# Locating a prescribed ionisation energy within a set of films that contain sodium

The question is which of 9 films that contain sodium has an ionisation energy of 3.1 eV, to within 0.2 eV. Candidates are calculated one after the other with HSE06 in VASP. All calculations start from structures that had been relaxed with PBEsol. The table below lists the band gap for each candidate. These values come from earlier calculations.

\begin{tabular}{lrrr}
\hline
candidate & crystal structure & film & band gap (eV) \\
\hline
Na3I2Br(11-20) & P-6m2 & 8.6 Å & 4.640 \\
NaBS2(110) & P2\_1/c & 8.5 Å & 3.129 \\
Na3Sb(0001) & P6\_3/mmc & 14.2 Å & 1.130 \\
NaTaO3(001) & Pnma & 8.2 Å & 3.818 \\
Na2Mg2SbAs(110) & Pmma & 6.7 Å & 1.176 \\
NaBH4(001) & P4\_2/nmc & 11.6 Å & 6.919 \\
NaI(110) & rock salt & 11.3 Å & 4.179 \\
NaNO2(100) & Imm2 & 8.9 Å & 4.202 \\
K2Na3Zn5Sb5(100) & – & 11 Å, K at the surface & 0.550 \\
\hline
\end{tabular}

Earlier results for films that contain sodium show that a larger band gap mostly goes with a higher ionisation energy. This trend guides the choice of candidates.

First, NaNO2(100) is examined. Its ionisation energy is 6.7 eV.

Since the result is too high, a candidate with a smaller band gap is chosen. K2Na3Zn5Sb5(100) has a band gap of 0.550 eV and gives 3.1 eV.

This is the crystal that was looked for. No further candidate needs to be examined.